### Setting the volume per atom of TaSi3C4 (Cm): a search over biaxial strain in the (100) plane

TaSi3C4 (Cm): the biaxial strain in the (100) plane is sought at which the volume per atom equals 11.031 Å³ within 0.010 Å³. Runs use PBE in GPAW. The available settings are limited to 0, +0.5, +1 and +1.5 %.

First run, at 0 %: 10.807 Å³. Current result: too low. Because stretching a crystal usually gives it more volume, the search moves to +0.5 %. Result: 10.874 Å³. A straight line through the last two runs reaches the target at about +1.67 %. The nearest available setting, +1.5 %, gives 11.025 Å³. This meets the target of 11.031 Å³ within tolerance, so no further runs are needed.